Task: set the biaxial strain in the (0001) plane so that the birefringence of SrPtTeO6 (P312) is -0.3357, within 0.0050. Method: PBEsol. Program: VASP. Runs are possible only at -4.5, -3, -1.5 and 0 %.

At −1.5 %, the first run gives -0.4044. The value so far is too low. A second run follows at −3 %, to see which way to go. Result: -0.3694. A linear estimate from the last two runs gives about −4.4 %. The run is made at −4.5 %, the nearest setting. Result: -0.3376. This is close enough. The search stops.